**Tuning the density of LiCoSeO (R3m) by pressure**

For LiCoSeO (R3m), the question was at which pressure its density would equal 5.572 g/cm³, to within 0.030 g/cm³. Runs with PBEsol in VASP 6.6.1 were made to answer it. Only the settings 0, 1.5, 3, 4.5 and 6 GPa were available for the runs.

Starting at 0 GPa, the first result was 5.402 g/cm³. Because pressure raises the density, and the value obtained so far was too low, the appropriate next setting was 1.5 GPa. It gave 5.568 g/cm³. The result lay within the tolerance of the target, so the search for 5.572 g/cm³ was complete after two runs.